### Searching crystals that contain titanium for a target longitudinal speed of sound

Among 10 crystals that contain titanium, one with a longitudinal speed of sound within 0.1 km/s of 5.4 km/s is sought. Calculations with PBEsol in the unnamed plane-wave code are run for one candidate at a time.

The mean atomic mass is already known for every candidate and is listed below.

| candidate | mean atomic mass (u) |
|---|---|
| ZrTiIrMo (F-43m) | 107 |
| Ti3Nb3SiGe2 (P-62m) | 66 |
| BaSrTi2O6 (Fm-3m) | 42 |
| TiNbCN (Pmm2) | 42 |
| HfTiAl4 (F-43m) | 56 |
| TiMoN2 (P312) | 43 |
| TiTa2N (P4/nmm) | 106 |
| TiMo3 (P2/m) | 84 |
| ZrTiWSi6 (P2) | 55 |
| TiAlRuW (F-43m) | 90 |

Within crystals that contain titanium, earlier results point to a lower longitudinal speed of sound for those with a higher mean atomic mass, in most cases. This serves as a guide in the search.

For Ti3Nb3SiGe2, the first candidate, the result is 6.5 km/s. Too high. The search turns to TiAlRuW, whose mean atomic mass of 90 u is higher, and finds 5.4 km/s. This is the crystal that was looked for, so the search ends here.